This section describes how I searched for the biaxial strain in the (001) plane at which the minimum direct gap of Si2N2O (Cmc2_1) equals 5.15 eV within 0.05 eV, with calculations at the PBE+D4 level in CP2K. I took the geometries from a prior relaxation with PBEsol. Only -4.5, -3, -1.5 and 0 % can be used as settings.

Starting at 0 %, I obtain 5.05 eV. The value from the first run, taken at an end of the range, was too low. The settings left to try all lie on the same side of it. Of these, -3 % is next, with a result of 5.52 eV. Because the results at -3 % and 0 % lie on either side of the target, I tried -1.5 % next. This gives 5.28 eV. No available setting meets the tolerance. The target of 5.15 eV lies between the results for -1.5 % and 0 %, which are neighbouring settings, but neither is close enough. The closer of the two is 0 %, with 5.05 eV. A straight line between the two results reaches the target at about -0.7 %.